This section determines, by calculation with PET-MAD-S 1.6 in UPET 0.3.1, the biaxial strain in the (0001) plane that gives Si7Sn (P3m1) an in-plane stress of -3.512 GPa to within 0.400 GPa. At settings other than -2, -1, +1 and +2 %, no runs could be done.

Starting at +1 %, one obtains 1.783 GPa. The current result is too high, and more stretching needs more tensile stress. This fixes the side on which the next setting is chosen. At -1 % the calculation gives -1.805 GPa. A linear estimate from the last two results places the target near -2.0 %. The run is made at -2 %, the closest available setting, and yields -3.742 GPa. The deviation from the target is now within the tolerance, and the search is concluded.